The search looks among 14 crystals of three elements for one with a mean nearest-neighbour distance of 2.4091 Å, within 0.0300 Å. Each candidate is calculated in turn with PBEsol in the unnamed code. The mean atomic mass of each candidate is already known. It is listed below.

| candidate | structure | mean atomic mass (u) |
|---|---|---|
| AlCuPt2 | P3m1 | 120.2 |
| Zn2HgSe3 | P1 | 94.7 |
| RbCdF3 | cubic perovskite | 51.0 |
| ZnGeO3 | Pnma | 37.2 |
| Sr2Zn5Pt5 | Amm2 | 123.1 |
| In2Ni3Sb | P6/mmm | 87.9 |
| GaW4Se8 | F-43m | 110.5 |
| TaCrN2 | Cm | 65.2 |
| YMnCo | Imma | 67.6 |
| CrWN2 | Cm | 66.0 |
| Mg3Zn2O5 | R-3m | 28.4 |
| NbW2Mo3 | C2/m | 124.7 |
| CuBiS2 | I-42d | 84.2 |
| Si3SnO8 | P1 | 27.6 |

Earlier results for crystals of three elements show that those with a higher mean atomic mass mostly have a larger mean nearest-neighbour distance. This trend guided the choice of candidates. The first candidate is AlCuPt2. Its mean nearest-neighbour distance is 2.5559 Å. This is too high. A crystal with a lower mean atomic mass is next. This is Zn2HgSe3, with a mean atomic mass of 94.7 u. It gives 2.4662 Å. A straight line through the two latest results points to a mean atomic mass near 78.5 u. CuBiS2 has a mean atomic mass of 84.2 u, the closest among those left. The result is 2.3912 Å. This crystal is the one sought. The search needed three runs in total.